# Protocol: the biaxial strain in the (100) plane needed for a target volume per atom of Si5GeN8 (Pm)

At which biaxial strain in the (100) plane does the volume per atom of Si5GeN8 (Pm) come to 10.55 Å³, within 0.02 Å³? I settle this with PET-MAD-S 1.6 calculations in UPET. The protocol allows runs at -3.6, -2.4, -1.2 and 0 % and at no other settings.

My first calculation is at 0 %, with a result of 10.70 Å³. The result so far is too high. Since stretching a crystal usually gives it more volume, I move to −2.4 %, which gives 10.38 Å³.

The linear estimate from the last two runs is about −1.1 %. The closest setting is −1.2 %. It gives 10.54 Å³. That meets the target of 10.55 Å³ within the tolerance, and the search ends after three runs.